**Volume per atom of TiAlCu2 (Heusler) as a function of pressure**

For TiAlCu2 (Heusler), the pressure is varied until the volume per atom lies within 0.1 Å³ of 12.4 Å³. The volume per atom at each setting is calculated with LDA in GPAW. Runs are available only at 0, 4, 8 and 16 GPa.

The first run, at 0 GPa, gives 12.8 Å³.

The last result is too high. Given that pressure lowers the volume per atom, the search continues with 4 GPa. The result there is 12.5 Å³.

The value falls inside the tolerance, and the search ends here.